# Crystals that contain oxygen: screening by minimum direct gap

Target: a minimum direct gap of 5.01 eV (within 0.20 eV) among 9 crystals that contain oxygen. Candidates are calculated one at a time with PBE+D3(BJ) using Quantum ESPRESSO. All crystal structures are those relaxed with PBEsol before the present runs. Candidates listed with their known mean atomic mass:

| candidate | mean atomic mass (u) |
|---|---|
| CaZn5O6 (R3) | 38.58 |
| SnO2 (Pccn) | 50.24 |
| Li2AlGaO4 (C2/m) | 21.82 |
| AlGaIn2O6 (R3) | 42.23 |
| NaCuO (I4/mmm) | 34.18 |
| LaClO (P4/nmm) | 63.45 |
| Mg3CdO4 (Pm-3m) | 31.17 |
| Mg2SiO4 (spinel) | 20.10 |
| RbAgO (P4/nmm) | 69.78 |

The candidates are crystals that contain oxygen. Earlier results for crystals that contain oxygen indicate that a higher mean atomic mass mostly comes with a smaller minimum direct gap, and this guides which candidate is tried.

First candidate: CaZn5O6, giving 1.27 eV. The result falls short of the target. Next is Li2AlGaO4, whose mean atomic mass is lower at 21.82 u, and it gives 5.11 eV. This crystal is the one sought, and the search ends after two runs.